Among 10 crystals that contain cadmium, we look for an elastic constant C12 of 94 GPa within 2 GPa, running r2SCAN+rVV10 calculations in VASP for one candidate at a time.

The table shows the volume per atom of every candidate, taken from earlier calculations.

| candidate | structure | volume per atom (Å³) |
|---|---|---|
| CdF2 | fluorite | 13.0 |
| MgCdHgS3 | P3m1 | 24.4 |
| CdSe | rock salt | 22.7 |
| CdTe | wurtzite | 34.7 |
| RbCdCl3 | cubic perovskite | 27.8 |
| CdPt3 | Cu3Au type | 16.0 |
| CdSe | zinc blende | 28.6 |
| CdAg | CsCl type | 18.4 |
| MgCdHgSe3 | P3m1 | 27.9 |
| Cd4Se3S | P3m1 | 27.7 |

Among crystals that contain cadmium, a larger volume per atom mostly goes with a lower elastic constant C12, according to earlier results. The search uses this to pick candidates. We start with CdSe (zinc blende), which gives 49 GPa. Too low. We therefore turn to CdSe (rock salt), whose volume per atom is smaller at 22.7 Å³, and obtain 47 GPa. Against the rule of thumb, CdSe (rock salt) takes us further from the target. The volume per atom is clearly not all that counts, and we go on. We are below the target and move to a smaller volume per atom: CdPt3, at 16.0 Å³, yields 195 GPa. By linear estimate from the last two results, the target lies near a volume per atom of 20.6 Å³. The closest remaining candidate, CdAg at 18.4 Å³, gives 94 GPa. This is the crystal in question, and the search ends after four runs.